The aim is to find the pressure that brings the mean nearest-neighbour distance of MgSnO2 (P4mm) to 2.0869 Å with a tolerance of 0.0010 Å. Calculations are carried out at the MACE-MPA-0+D3(BJ) level in MACE. No settings other than 0, 2, 4 and 6 GPa were included in the calculations.

At 6 GPa, the first run returns 2.0709 Å. The result to date is too low. It is established that pressure usually brings the atoms closer together, so the search continues with 2 GPa, for which a value of 2.0871 Å is obtained.

This value meets the target within the tolerance, and no further calculations are required. Interpolation between runs places the exact target of 2.0869 Å at approximately 2.05 GPa.